# Which biaxial strain in the (001) plane gives PbZrO3 (Amm2) the strain normal to the plane I want

The question here is which biaxial strain in the (001) plane gives PbZrO3 (Amm2) a strain normal to the plane of 0.80 %, within 0.10 %. I calculated it with PBEsol in SIESTA. I have -1.6, -0.8, +0.8 and +1.6 % to choose from when setting up runs, and nothing in between.

The first run, at −1.6 %, gives 1.52 %.
The result so far is too high. Since a crystal that is stretched in a plane usually gets thinner across it, I moved to +0.8 %, which gives −0.73 %.
A straight line through the last two runs reaches the target at about −0.83 %. The nearest setting available is −0.8 %, which gives 0.74 %.
This meets the target of 0.80 % within the tolerance, and I stopped after three runs.

Here are all the runs described above, in the order I made them.

| strain (%) | normal strain (%) |
|---|---|
| −1.6 | 1.52 |
| 0.8 | −0.73 |
| −0.8 | 0.74 |